**Finding the biaxial strain in the (0001) plane that gives Ta4WC5 (R-3m) a desired density**

Suppose we need the density of Ta4WC5 (R-3m) to be 14.432 g/cm³, within 0.020 g/cm³. Calculations with MACE-MPA-0 in MACE tell us which biaxial strain in the (0001) plane achieves this. Calculations are available only at the following settings: -1.5, -0.75, 0, +0.75 and +1.5 %.

At 0 %, the first run gives 14.553 g/cm³.
The value so far is too high. Since stretching a crystal usually lowers its density, the next setting to try is +1.5 %, which gives 14.321 g/cm³.
From a linear estimate based on the last two runs, the target should be reached near +0.78 %. The closest setting we can use is +0.75 %, and it yields 14.438 g/cm³.
This is close enough to 14.432 g/cm³ to end the search, which took three runs in total.